Setting the electron affinity of BN (single layer) by adjusting the biaxial strain in its plane

At which biaxial strain in its plane does the electron affinity of BN (single layer) reach 0.972 eV, within 0.009 eV? Calculations with r2SCAN in VASP 6.6.1 answer this. We are restricted to runs at 0, +1, +2 and +3 %.

The search begins with a run at 0 %, which gives 0.794 eV. Next comes +1 %, which gives 0.807 eV. It is chosen because the first run, made at the extreme setting, gave a value that was too low, so only settings on the opposite side are left to try. The result improved without reaching the target. Continuing in the same direction to +3 % yields 0.972 eV. Since this value lies within the tolerance, no further run is needed.